The question is which pressure brings the electronic permittivity of AgHF2 (R-3m) to 3.572, within 0.060. Calculations with PBEsol in Quantum ESPRESSO answer it. The available settings are 0, 4, 8 and 12 GPa. No others can be run.

The first run, at 0 GPa, gives 2.468. The first setting lay at the edge of the range. The resulting value was too low. The search could only continue in one direction. It continued with 4 GPa. The value there is 3.296. The value improved but still misses the target. The search moves on to 8 GPa and gets 3.565. The result lies within the tolerance. No further runs are needed.